**Choosing among tin-doped crystals that contain nitrogen by maximum gap near the Fermi level**

The task is to find, among 9 tin-doped crystals that contain nitrogen, a crystal whose maximum gap near the Fermi level is 1.2 eV. A deviation of 0.1 eV is allowed. The calculations use PBE in the unnamed code, one crystal after another.

From earlier calculations, each candidate has a known change in volume per atom. The table gives them.

```
candidate	crystal structure	defect	change in volume (%)
ScAlInN3	Cc	Sn-doped, cell of 36 atoms	3.09
ScAlGa2N4	P-42m	Sn-doped, cell of 32 atoms	3.39
Al6As3P2N	P31m	Sn-doped, cell of 36 atoms	1.92
YAlGaN3	Cm	Sn-doped, cell of 36 atoms	2.43
ScAlN2	P-3m1	Sn-doped, cell of 48 atoms	0.30
Sc3InN4	C2/m	Sn-doped, cell of 32 atoms	-0.42
YScInN3	Imm2	Sn-doped, cell of 54 atoms	-0.05
AlGaB4N6	Cm	Sn-doped, cell of 72 atoms	1.86
ScAl2In3N6	P31m	Sn-doped, cell of 36 atoms	0.51
```

To choose, we look at earlier results for tin-doped crystals that contain nitrogen. There, a larger maximum gap near the Fermi level mostly goes with a larger change in volume per atom.

Start with Sn-doped YAlGaN3. Its maximum gap near the Fermi level is 2.3 eV.

Too high. We move to a smaller change in volume per atom and choose Sn-doped ScAl2In3N6 (0.51 %). This gives 1.2 eV.

This crystal is the one we were looking for.